# Pressure needed for CaTi2Pb2 (P4/nmm) to reach a target volume per atom

The task was to find the pressure at which the volume per atom of CaTi2Pb2 (P4/nmm) reached 23.68 Å³, within 0.10 Å³. This was determined with PET-OMAD-S calculations in UPET. No runs could be made outside the settings 0, 2, 4 and 8 GPa.

A first calculation at 0 GPa returned 25.27 Å³.

The last result was too high. The next setting, 4 GPa, was chosen on the side indicated by the fact that pressure lowers the volume per atom. It gave 23.74 Å³. The target of 23.68 Å³ was met at 4 GPa, with 23.74 Å³, after two runs.